The question here is the share of Fe replaced by Co at which the formation energy of Fe3NiB2 (Fmm2) comes to -0.302 eV/atom, within 0.002 eV/atom. It is answered by calculations with PBEsol in VASP 6.6.1. Calculations can be done at 0, 33.3, 66.7 and 100 % and at no other setting.

The first run, at 0 %, gives -0.337 eV/atom. A value that is too low at the outermost setting leaves a single direction open. The search therefore continues with 33.3 % and obtains -0.317 eV/atom. A straight line through the last two runs reaches the target at about 58 %. The nearest setting available is 66.7 %, which gives -0.303 eV/atom. This agrees with -0.302 eV/atom to within the tolerance, and the search is complete.